For Ga5Sb4P (P4/mmm), a lattice parameter a of 3.52 Å is targeted, with a tolerance of 0.01 Å. The pressure is varied, and each setting is calculated with r2SCAN in VASP 6.6.1. The calculations are available only at the following settings: 0, 1.5, 3, 4.5 and 6 GPa.

The initial setting is 1.5 GPa. It gives 3.58 Å.

It is known that pressure usually shortens the lattice parameters. With the current value too high, this fixes the side on which the next setting lies. The run at 3 GPa gave 3.54 Å.

A larger step in the same direction is needed. The run at 6 GPa gives 3.50 Å.

A straight line through the last two runs reaches the target at about 4.5 GPa. The nearest available setting is 4.5 GPa, which gives 3.52 Å.

The target was 3.52 Å, and this result lies within the tolerance. The search therefore ends.